Calculations with PBE in GPAW are used to search 13 point defects in crystals that contain arsenic for one with a change in volume per atom of 5.88 %, within 0.10 %. Only one candidate is calculated at a time. The following values of the distance to the site's neighbours are available from earlier calculations.

| candidate | crystal structure | defect | mean distance to neighbours (Å) |
|---|---|---|---|
| In2AsP | P2_13 | 25% Te | 2.9687 |
| Al2GaInSb2As2 | Pm | 25% S, +1.2% biaxial strain in the (001) plane | 2.6209 |
| Ga2In2SbAs3 | Amm2 | 25% Pb | 2.8163 |
| Zr2Fe2AsI | R3m | S-doped, cell of 24 atoms | 2.7596 |
| Ga3AlAs4 | Amm2 | Be-doped, cell of 32 atoms | 2.2999 |
| Al4Ga3As7 | R3m | Sn-doped, cell of 42 atoms | 2.6698 |
| KAs4ClO6 | P6/mmm | Si-doped, cell of 36 atoms | 1.6738 |
| NbSiAs | P4/nmm | Ge-doped, cell of 24 atoms | 2.6088 |
| Al2AsP | P-4m2 | 25% S | 2.4655 |
| In6SbAs4P | R3 | Ge-doped, cell of 24 atoms | 2.6416 |
| Al3Ga3As4P2 | P3m1 | 11.1% Si | 2.3741 |
| Al3SbAs2 | I-4m2 | Sn-doped, cell of 30 atoms | 2.6381 |
| GaIn2SbAs2 | P3m1 | Zn-doped, cell of 24 atoms | 2.6054 |

Earlier results for point defects in crystals that contain arsenic show that those with a larger distance to the site's neighbours mostly have a larger change in volume per atom. This is used to guide the choice of the next candidate.

S-doped Zr2Fe2AsI is calculated first. The result is 0.04 %.

Since the result falls short of the target, the next candidate should have a larger distance to the site's neighbours. In2AsP with 25% Te is chosen (2.9687 Å), and 5.94 % is obtained.

The crystal sought has thus been found, after two runs.